Target work function 5.7 eV, tolerance 0.1 eV, among 11 films that contain gold. Calculations one candidate at a time, PBEsol in GPAW.

Mean nearest-neighbour distance of each candidate, from earlier calculations:

| candidate | crystal structure | film | mean nearest-neighbour distance (Å) |
|---|---|---|---|
| MnZn2Au(110) | P4/mmm | 3.9 Å | 2.635 |
| MgAu(110) | CsCl type | 6.9 Å | 2.785 |
| TiAu4(110) | I4/m | 4.6 Å | 2.719 |
| Y2CdAuPb2(110) | – | 10 Å, Cd at the surface | 2.906 |
| AuS(10-10) | wurtzite | 9.9 Å | 2.365 |
| BeAu(001) | P2_13 | 4.7 Å | 2.333 |
| GaCoAgAu(110) | P4mm | 4.1 Å | 2.485 |
| AuSn4(001) | Ccce | 9.7 Å | 2.779 |
| Ba2AuPtAs2(11-20) | P-6m2 | 4.4 Å | 2.675 |
| CuAuBi(100) | P4/nmm | 6.3 Å | 2.679 |
| Au3S2O(10-10) | – | 10 Å, O at the surface | 2.254 |

Guide for the search: in films that contain gold, earlier results pair a larger mean nearest-neighbour distance mostly with a smaller work function.

First run on AuSn4(001): 4.4 eV. Since the value is below the target, AuS(10-10) follows, with its smaller mean nearest-neighbour distance of 2.365 Å. It gives 5.7 eV. This crystal meets the target within tolerance, found after two runs. End of search.